To find the strain along [1-100] under uniaxial stress for which the minimum direct gap of HfPtSe2S2 (P3m1) is 1.069 eV (within 0.004 eV), I ran a series of PBE+D3(BJ) calculations in VASP 6.6.1. Only -1, 0, +1 and +2 % can be used as settings.

Starting at 0 %, I obtain 1.136 eV. This is above the target, and a single run does not show which way to go, so I made a second run at +2 %. It gives 1.068 eV. That is close enough to the target of 1.069 eV, and no further runs were needed. Interpolated between the calculated points, the setting for exactly 1.069 eV is roughly +1.97 %.